We want to find the biaxial strain in its plane at which SnSe2 (single layer) has an ionisation energy of 6.60 eV, to within 0.01 eV. The calculations are done with HSE06@PBE in GPAW. We took the crystal structures from an earlier relaxation with PBE. In this protocol, the allowed settings are fixed to 0, +0.5, +1 and +2 %. Intermediate settings cannot be run.

At 0 %, the first calculation gives 6.51 eV. We started at the edge of the range of settings, and the value obtained there falls short of the target. This leaves only one side open. The second step therefore takes +1 %, and the calculation returns 6.59 eV. The target is reached within the tolerance after two runs, and the search is complete.